This search addresses the share of Mo replaced by Pb at which TaMo5 (Cmmm) attains a lattice parameter a of 4.65 Å (tolerance 0.01 Å), using CP2K at the PBE level. No settings other than 0, 5, 10 and 20 % were available for the calculations.

The first run, at 0 %, gives 4.52 Å. The value from the first run at an extreme setting was found to be too low, which left settings on one side only. 5 % was taken next and gave 4.56 Å.

A linear estimate from the last two runs places the target near 16.3 %, so the closest available setting, 20 %, is used next and yields 4.64 Å. The target of 4.65 Å is thus met within the tolerance, and no further runs were required.